**Finding a crystal with a given minimum direct gap among crystals that contain sodium**

Among 9 crystals that contain sodium, we look for one whose minimum direct gap equals 2.089 eV to within 0.060 eV. The minimum direct gap is calculated with WC in SIESTA 5.4.2, one candidate after another. Earlier calculations provide the formation energy for each of the candidates, and we collect these values in the table that follows.

```
candidate   structure  formation energy (eV/atom)
Na4HgAs2         R-3m                      -0.424
NaNb2AgO6          R3                      -2.282
NaZr2BiO6      P4/mmm                      -2.633
NaSn2BiO6      P4/mmm                      -1.443
Na6S5O             P3                      -0.967
Na2InCl3        P-3m1                      -1.602
NaLiCu2Te2      P-3m1                      -0.466
Na2Mg2CS         P4mm                      -0.259
NaCuO          P4/mmm                      -0.926
```

For crystals that contain sodium, earlier results suggest that the formation energy and the minimum direct gap tend to move in opposite directions: a higher formation energy mostly comes with a smaller minimum direct gap. This helps us choose among the candidates.

1. Beginning with NaCuO, we find a minimum direct gap of 1.261 eV.
2. Since the value is too low, the search turns to a lower formation energy, choosing Na2InCl3 (-1.602 eV/atom). It gives 2.953 eV.
3. A straight line through the last two results puts the target at a formation energy of about -1.257 eV/atom. Of the crystals left, NaSn2BiO6 comes nearest, with -1.443 eV/atom, and it gives 2.068 eV.

That falls within the tolerance, so the search ends here with this crystal after three runs.